# Identification of a crystal with a specified Young's modulus among crystals that contain nickel

A Young's modulus of 210.8 GPa, within 6.0 GPa, is the target of this search among 11 crystals that contain nickel. For each candidate, the Young's modulus is obtained from a separate PET-OMat-S calculation in UPET.

The following table lists the volume per atom of every candidate, as known from earlier calculations.

```
candidate    structure  volume per atom (Å³)
Fe3Ni5Pt4         Amm2                  12.9
CoNiPd            P3m1                  12.5
AlNiAg            I4mm                  14.1
NiPtRu2           C2/m                  13.6
MnNiPt            P3m1                  13.6
NiCuSbAs          P3m1                  17.1
Li2Mg4NiPt        R-3m                  16.2
CoNi4Si10         R-3m                  13.2
Ni2CuPt           P3m1                  12.6
GaNi2Cu2Ag3       Pmmm                  14.1
Al3NiCu3            Cm                  12.7
```

In earlier results for crystals that contain nickel, the Young's modulus is mostly lower when the volume per atom is larger. The selection of candidates is based on this.

As the first candidate, GaNi2Cu2Ag3 is calculated, and its Young's modulus comes out as 106.2 GPa.

The last result falls short of the target. A candidate with a smaller volume per atom is therefore calculated: CoNiPd (12.5 Å³), which yields 212.5 GPa.

The target is thereby met within the tolerance, and this crystal is taken as the one looked for.